## Search for the pressure that gives LaLuO3 (P3m1) the wanted lattice parameter a

Calculations with PBEsol (GPAW 26.7.0) were used to establish which pressure brings the lattice parameter a of LaLuO3 (P3m1) to 3.7339 Å, with a tolerance of 0.0030 Å. Only the settings 0, 3, 6 and 12 GPa were accessible in the calculations.

Starting at 0 GPa, the calculation yields 3.7490 Å.

The value obtained so far is too high. Since pressure usually shortens the lattice parameters, the next run uses 6 GPa, which gives 3.7184 Å.

The linear estimate based on the last two runs is about 3.0 GPa. Running at the nearest available setting, 3 GPa, yields 3.7328 Å.

This lies within the tolerance, so the search ends here.